# Adjusting strain along [0001] under uniaxial stress to reach a set mean nearest-neighbour distance for Si5Ge6Pb (P3m1)

This report covers a search for the strain along [0001] under uniaxial stress that gives Si5Ge6Pb (P3m1) a mean nearest-neighbour distance of 2.4639 Å within 0.0006 Å, based on PBE calculations in VASP. Calculations are restricted to the settings -1.5, 0, +1.5 and +3 %.

Starting at 0 %, the result is 2.4550 Å. The result so far is too low, and stretching a crystal usually moves its atoms apart. On that basis the search continues with +1.5 %, which returns 2.4636 Å. This is within tolerance of the target, and the search ends.